At what strain along [0001] under uniaxial stress does the band gap of Sc2AlN3 (P-3m1) reach 0.800 eV, to within 0.008 eV? Calculations with r2SCAN in VASP answer the question. Any answer has to come from a short list, since runs are available at -1.6, -0.8, 0, +0.8 and +1.6 % and nowhere in between.

Starting at -0.8 %, we obtain 0.728 eV. The result lies below the target. To learn which way to move, we need a second point, so the next run is at 0 %. It comes out at 0.767 eV.

A straight line through the last two runs reaches the target at about +0.68 %. The nearest available setting is +0.8 %, which gives 0.805 eV. The result is within the tolerance, so the search finishes after three runs.